Locating the pressure that yields a desired lattice parameter a for Na3Hg (Fm-3m)

The aim is a lattice parameter a of 7.21 Å (tolerance 0.03 Å) for Na3Hg (Fm-3m), to be reached by varying the pressure. Calculations use PBEsol in VASP. No setting other than 0, 1.5, 3, 4.5 and 6 GPa can be sampled.

Starting from 0 GPa, the calculation gives 7.59 Å. 1.5 GPa is chosen next because the value is too high and pressure usually shortens the lattice parameters. This run gives 7.37 Å. Linear estimation from the two latest runs gives about 2.6 GPa. The nearest available setting is 3 GPa, which returns 7.22 Å. This value falls inside the tolerance, which concludes the search.